Using GPAW 26.7.0 with GLLB-SC, the workflow calculates the minimum direct gap of 12 crystals that contain indium one by one until it finds a value of 1.5 eV, within 0.1 eV. The structures used here were relaxed beforehand with PBE, a separate method from the one used for the properties.

The following table lists the known mean atomic mass of each candidate.

| candidate | structure | mean atomic mass (u) |
|---|---|---|
| Sc2InN3 | C2/m | 41.1 |
| Sr2InSbN4 | C2/m | 58.5 |
| GaIn3P4 | P-43m | 67.3 |
| AlGaInP3 | P3m1 | 50.7 |
| Al2GaInP4 | P-42m | 45.3 |
| Al2InSb3 | P3m1 | 89.0 |
| Ga5InN6 | R3 | 45.6 |
| ZnIn2Te4 | I-4 | 115.1 |
| ScInO3 | P6_3/mmc | 41.6 |
| AlGaInP3 | Imm2 | 50.7 |
| GaInO3 | R32 | 46.5 |
| Ga3InO6 | Cm | 42.0 |

The choice is guided by earlier results for crystals that contain indium, where the minimum direct gap is mostly smaller when the mean atomic mass is higher.

For Sr2InSbN4, the first crystal calculated, the minimum direct gap is 1.7 eV.

This is too high, so the next candidate should have a higher mean atomic mass. The choice is GaIn3P4, whose mean atomic mass is 67.3 u, and it gives 1.4 eV.

This crystal is therefore the one the search was looking for, and the search ends after two runs.